Searching among films that contain selenium for a target ionisation energy

The task is to find, among 10 films that contain selenium, a crystal with an ionisation energy of 5.2 eV, within 0.1 eV. Candidates are calculated one after another with SCAN in VASP. The geometries entering these calculations come from an earlier relaxation with PBE. Earlier calculations give the band gap for each candidate, as shown below.

| candidate | crystal structure | film | band gap (eV) |
|---|---|---|---|
| Cd3Te2Se(10-10) | – | 12 Å, Se at the surface | 1.3 |
| Mg6Te2SeS3(10-10) | P31m | 19.2 Å | 2.9 |
| CdHgTeSe(11-20) | R3m | 9.1 Å | 1.1 |
| Pb4SeS3(10-10) | R-3m | 6.2 Å | 0.5 |
| HgSe(10-10) | P3_221 | 12.4 Å | 1.6 |
| In2SeS(100) | Pmn2_1 | 4.1 Å | 1.3 |
| Mg2SeS(11-20) | P3m1 | 10.3 Å | 3.5 |
| Cd2SeS(10-10) | – | 8 Å, S at the surface | 1.8 |
| GaPSe4(100) | I-4 | 12.0 Å | 1.6 |
| MgZnSeS(11-20) | P3m1 | 10.1 Å | 2.9 |

Among films that contain selenium, a larger band gap has mostly been found together with a higher ionisation energy in earlier results. The search makes use of this. The first candidate is In2SeS(100), and its ionisation energy comes out as 5.8 eV. Since the value lies above the target, Pb4SeS3(10-10) follows, with its smaller band gap of 0.5 eV. It yields 4.8 eV. From the last two results, a linear estimate places the target near a band gap of 0.8 eV. CdHgTeSe(11-20), with 1.1 eV, is the nearest candidate left and gives 5.5 eV. After three runs, the search ends without a match. The results so far, together with the rule that guided the search, place the wanted crystal at a band gap between 0.5 eV and 1.1 eV, yet none of the remaining candidates falls within that interval. The closest result was obtained for CdHgTeSe(11-20), at 5.5 eV.